Task: among 12 crystals of space group P3m1 that contain nitrogen, find one whose minimum direct gap is 2.63 eV, within 0.10 eV. The minimum direct gap comes from PBEsol calculations in GPAW, done one at a time. Before these calculations, the structures had been relaxed with PBE. The mean atomic mass is already known for every candidate:

```
candidate   mean atomic mass (u)
Y3Al2InN6                  43.30
YGa2N3                     45.06
Sc3Al2BN6                  23.64
AlInBN3                    32.44
TiCdSbN                    74.01
GaSbN2                     54.87
Sc3AlIn2N6                 39.63
YAl4BN6                    24.31
GaAl3N4                    25.84
AlInB2N4                   27.43
AlGa2N3                    34.74
Al7GaN8                    23.17
```

In crystals of space group P3m1 that contain nitrogen, as earlier results show, the minimum direct gap mostly falls as the mean atomic mass rises: a higher mean atomic mass goes with a smaller minimum direct gap. This guides the search.

For a start, GaSbN2 is taken. Its minimum direct gap is 0.69 eV.

The value lies below the target, so the next candidate needs a lower mean atomic mass. YAl4BN6, with 24.31 u, gives 2.65 eV.

The result meets the target value 2.63 eV. This crystal is the one sought, found after two runs.